The task is to find, among 11 crystals that contain tantalum, a crystal whose Young's modulus is 324.84 GPa, within 9.00 GPa. Each candidate is calculated in turn with SevenNet-l3i5 as implemented in SevenNet.

Earlier calculations provide the volume per atom for every candidate. These values are collected below.

```
candidate           volume per atom (Å³)
TaW2N3 (P-6m2)                     10.37
Ta2CuPt (P4/mmm)                   16.15
TaC (zinc blende)                  14.13
Ca2TaBiO6 (P2_1/c)                 14.22
Ta4AlTe8 (F-43m)                   27.49
TiTa2RuO8 (P2/m)                   11.51
K2TaSbO6 (P4/mmm)                  13.03
Ta6Si2B (P-62m)                    15.71
TaPb2AsS6 (C2/m)                   23.51
HfTiTaN3 (P3m1)                    10.75
Ta3Nb (Cmmm)                       18.36
```

The choice of the next candidate follows a tendency seen in earlier results for crystals that contain tantalum, where a larger volume per atom mostly goes with a lower Young's modulus.

We start with Ta3Nb, which gives 48.61 GPa.

With the result below the target, we continue with TaW2N3, whose volume per atom is smaller at 10.37 Å³. It gives 320.88 GPa.

For TaW2N3 we obtain 320.88 GPa, which meets the target after two runs.